This section seeks the pressure for which MgZnO2 (P3m1) attains a density of 4.350 g/cm³, allowing a deviation of 0.010 g/cm³. The density is calculated with PBEsol using Quantum ESPRESSO. Runs were possible at 0, 2.5, 5 and 10 GPa only, and the discussion below is confined to these settings.

Beginning at 0 GPa, the first run returns 4.270 g/cm³. At 5 GPa, the calculation gives 4.425 g/cm³. This setting was selected because the preceding value was too low and because pressure raises the density. Linear estimation from the two latest runs suggests a setting of about 2.6 GPa. The nearest available choice, 2.5 GPa, is calculated next and yields 4.349 g/cm³. The result agrees with the target of 4.350 g/cm³ to within the tolerance, so no further runs are required.